We screen 9 crystals of space group I4/mcm for an effective hole mass of 0.66 mₑ, with a tolerance of 0.07 mₑ. Each calculation uses PBE in GPAW 26.7.0 and treats a single candidate.

The table gives the minimum direct gap of the candidates, taken from earlier calculations.

| candidate | minimum direct gap (eV) |
|---|---|
| NaGaSe2 | 1.703 |
| SrZrO3 | 3.714 |
| PbZrO3 | 2.286 |
| NaInTe2 | 0.770 |
| InTlTe2 | 0.702 |
| LiInTe2 | 0.603 |
| RbInTe2 | 1.366 |
| AgAuF4 | 1.136 |
| KInTe2 | 1.204 |

Earlier results for crystals of space group I4/mcm show that a larger minimum direct gap mostly goes with a larger effective hole mass. This trend guides the choice of candidates. We start with RbInTe2, which gives 0.74 mₑ. The value lies above the target, so we move to a smaller minimum direct gap. KInTe2 has 1.204 eV and gives 0.64 mₑ. The search is complete after two runs, as this crystal meets the target within the tolerance.